This section determines the share of O replaced by N that brings the gap between filled and empty levels of ZrSiO4 (I4_1/a) to 4.4 eV, to within 0.2 eV, using PBEsol as implemented in the unnamed code. Calculations are available only at the settings 0, 3.12, 6.25 and 12.5 %.

Starting at 3.12 %, the calculation produces 1.0 eV.

Since the result is too low and its dependence on the setting is not yet known, a second calculation is made at 0 %, giving 4.3 eV. Since this value is within the tolerance of the target value, no further runs are needed.